At which biaxial strain in the (001) plane does the volume per atom of Sn7C (P-43m) reach 29.8 Å³, within 0.1 Å³? We answer this with PBE calculations in the unnamed code. Only the settings -4.5, -3, -1.5 and 0 % are available for runs.

At 0 %, the first result is 30.8 Å³. So far the result is too high. We know that stretching a crystal usually gives it more volume, so we move to -3 % and get 30.2 Å³. Draw a straight line through the last two results: it hits the target near -5.0 %. The nearest setting we can use is -4.5 %, and it gives 29.8 Å³. That is close enough to the target of 29.8 Å³, and we are done after three runs.

All runs described so far are collected in the following table in the order of calculation.

| strain (%) | volume per atom (Å³) |
|---|---|
| 0 | 30.8 |
| -3 | 30.2 |
| -4.5 | 29.8 |